**Searching among films with (100) faces that contain antimony for a chosen work function**

Task: among 13 films with (100) faces that contain antimony, locate one whose work function lies within 0.03 eV of 4.76 eV. Each candidate gets its own PBEsol calculation in the unnamed code. Earlier calculations give the mean nearest-neighbour distance for each candidate, listed in the table below.

```json
[
  {"candidate": "PaSb2(100)", "crystal structure": "P4/nmm", "film": "10.7 Å", "mean nearest-neighbour distance (Å)": 3.042},
  {"candidate": "SnSb(100)", "crystal structure": "I-4m2", "film": "14.9 Å", "mean nearest-neighbour distance (Å)": 3.030},
  {"candidate": "Cu3SbSe4(100)", "crystal structure": "I-42m", "film": "8.4 Å", "mean nearest-neighbour distance (Å)": 2.368},
  {"candidate": "Cu3SbTe4(100)", "crystal structure": "I-42m", "film": "6.0 Å", "mean nearest-neighbour distance (Å)": 2.575},
  {"candidate": "AlSb(100)", "crystal structure": "Cmcm", "film": "5.5 Å", "mean nearest-neighbour distance (Å)": 2.697},
  {"candidate": "Hf2Ge2SbAs(100)", "crystal structure": "–", "film": "8 Å, As at the surface", "mean nearest-neighbour distance (Å)": 2.721},
  {"candidate": "SrCaSb(100)", "crystal structure": "I4/mmm", "film": "7.2 Å", "mean nearest-neighbour distance (Å)": 3.244},
  {"candidate": "Ga3Sb2N(100)", "crystal structure": "I-4m2", "film": "5.8 Å", "mean nearest-neighbour distance (Å)": 2.301},
  {"candidate": "ThSb2(100)", "crystal structure": "P4/nmm", "film": "10.9 Å", "mean nearest-neighbour distance (Å)": 3.085},
  {"candidate": "SrCu2Sb2(100)", "crystal structure": "P4/nmm", "film": "6.8 Å", "mean nearest-neighbour distance (Å)": 2.725},
  {"candidate": "Sn3Pb2Sb5(100)", "crystal structure": "–", "film": "15 Å, Pb at the surface", "mean nearest-neighbour distance (Å)": 3.022},
  {"candidate": "Si2Sn3Sb5(100)", "crystal structure": "–", "film": "15 Å, Si at the surface", "mean nearest-neighbour distance (Å)": 2.885},
  {"candidate": "Th2BiSb3(100)", "crystal structure": "–", "film": "9 Å, Bi at the surface", "mean nearest-neighbour distance (Å)": 3.104}
]
```

The choice follows a trend from earlier results: in films with (100) faces that contain antimony, the mean nearest-neighbour distance and work function mostly move in opposite directions, so a larger mean nearest-neighbour distance points to a smaller work function. Starting candidate PaSb2(100). Result: 4.09 eV. The result lies below the target. Next is AlSb(100), whose mean nearest-neighbour distance is smaller (2.697 Å), and it yields 4.75 eV. This crystal is the one the search looks for, so it stops here.